The question is which biaxial strain in the (0001) plane brings the mean nearest-neighbour distance of Li3N (P6/mmm) to 1.9905 Å, within 0.0020 Å. Calculations with PET-OMAD-S in UPET answer it. Runs are available only at -2, -1, 0, +1 and +2 %.

The first run, at 0 %, gives 2.0013 Å.

Current result: too high. Because stretching a crystal usually moves its atoms apart, the search moves to -1 %. Result: 1.9918 Å.

This meets the target of 1.9905 Å within tolerance, so no further runs are needed.